## Search over share of Se replaced by S for a target volume per atom in CdSe (wurtzite)

Calculations with PBEsol in ABINIT serve to locate the share of Se replaced by S at which CdSe (wurtzite) reaches a volume per atom of 28.1 Å³, within 0.2 Å³. Only the settings 0, 25, 50, 75 and 100 % were available for the runs.

A first run is made at 75 % and gives 25.5 Å³. The result lies below the target. To find out which way to move, the next run is made at 50 %, which gives 26.4 Å³.

According to a straight line through the two latest runs, the target should be met near 3 %. The nearest setting, 0 %, gives 28.2 Å³. That result lies close enough to 28.1 Å³, so no further run is needed.